The volume per atom of crystals that contain zirconium and the search for a match

Which of 11 crystals that contain zirconium comes to a volume per atom of 14.5 Å³, within 0.3 Å³, is found by calculating the candidates one after another with SevenNet-0 in SevenNet.

To guide the choice, the table below gives the mean atomic mass of each candidate, which is known in advance.

| candidate | mean atomic mass (u) |
|---|---|
| ZrHf2TiO8 (R3m) | 52.0 |
| ZrCoAs (P4_2/mmc) | 75.0 |
| ZrGeO4 (P2_12_12) | 38.0 |
| BaSrZrTiO6 (Pmmm) | 46.0 |
| Li2ZrO3 (C2/c) | 25.5 |
| ZrHfRe2Si2 (Amm2) | 116.4 |
| ZrHfPb2O6 (Fm-3m) | 78.0 |
| ZrHf2CN (R3m) | 94.8 |
| ZrP (rock salt) | 61.1 |
| ZrHf2MoO8 (Amm2) | 56.0 |
| ZrHfNbN3 (Imm2) | 67.4 |

The choice of candidates is guided by what earlier results show for crystals that contain zirconium: a higher mean atomic mass usually comes with a larger volume per atom.

Starting with ZrHf2MoO8, we find a volume per atom of 11.2 Å³.

The result is below the target. Turning to a crystal with a higher mean atomic mass, we pick ZrHfPb2O6 (78.0 u) and get 14.6 Å³.

With this, the target of 14.5 Å³ is met within the tolerance, and the search among the crystals is over.